Tuning the volume per atom of Ta3AlC2 (P6_3/mmc) by biaxial strain in the (0001) plane

At which biaxial strain in the (0001) plane does the volume per atom of Ta3AlC2 (P6_3/mmc) reach 13.622 Å³, within 0.030 Å³? Calculations with r2SCAN in GPAW answer this. Runs are possible only at 0, +1.2, +2.4 and +3.6 %.

The first run, at 0 %, gives 13.223 Å³. The value so far is too low. We know that stretching a crystal usually gives it more volume. This points to +2.4 % as the next setting. It gives 13.617 Å³. This is close enough to the target of 13.622 Å³. The search is complete.